**V2Te3 (R-3): the density as a function of the biaxial strain in the (0001) plane**

The task is to determine the biaxial strain in the (0001) plane that brings the density of V2Te3 (R-3) to 6.42 g/cm³ ± 0.01 g/cm³, by calculations with PBE in Quantum ESPRESSO. No setting other than -2, -1, 0, +1 and +2 % is available for a run.

Starting at -1 %, the calculation returns 6.49 g/cm³. It is established that stretching a crystal usually lowers its density. With the value so far too high, the search continues at 0 %. The result is 6.42 g/cm³. The target was 6.42 g/cm³. This result is within the tolerance, so no further run is needed.